This search asks which biaxial strain in the (001) plane gives Si2SnO6 (C2) a volume per atom of 13.986 Å³, with a tolerance of 0.040 Å³. The answer comes from a series of calculations with PBEsol in VASP 6.6.1. Only -1.6, -0.8, 0, +0.8 and +1.6 % are available as settings for the runs, and any answer must be chosen from among them.

Our first calculation, at 0 %, yields 14.150 Å³.

Since the result so far is too high and since stretching a crystal usually gives it more volume, the sensible next step is -0.8 %. Running it gives 13.970 Å³.

This is close enough to 13.986 Å³ to count as a match, so no further runs are needed. In total we made two runs.